Calculations with PBEsol+U in Quantum ESPRESSO are used to find the biaxial strain in the (0001) plane that brings the band gap of NiO (R-3m) to 2.632 eV within 0.005 eV. The calculations were performed on structures that had been relaxed beforehand with PBE. Only the following settings can be evaluated: -3, -2, -1 and 0 %.

The first run, at 0 %, gives 2.665 eV. With the first run at the limit of the range giving too high a value, the remaining settings all lie on one side of it. Of these, -1 % is taken next. The result is 2.647 eV. Drawing a straight line through the two most recent results gives an estimate of about -1.8 %. At -2 %, the nearest setting available, the value is 2.620 eV. The neighbouring settings -2 % and -1 % give results on either side of 2.632 eV, and both miss the tolerance. The best available setting is therefore -2 %, with 2.620 eV. On a straight line between the two results, the target corresponds to about -1.6 %.